At which biaxial strain in the (10-10) plane does the minimum direct gap of GaIn2N3 (P-3m1) come to 2.0 eV, within 0.1 eV? The question was answered with PBE0@PBE calculations carried out in GPAW. The calculations start from structures that had already been relaxed with LDA. Runs are available at 0, +0.75, +1.5 and +2.25 % and at no other settings, which means the setting in question can only be one of these.

The initial run is made at +0.75 % and gives 2.3 eV. Being too high, this value calls for a second run to settle the direction, made at 0 % and giving 2.5 eV. Having gone the wrong way, the search continues on the other side, at +2.25 %, with a result of 2.0 eV. That is close enough to 2.0 eV to fall within the tolerance, and no further runs were needed.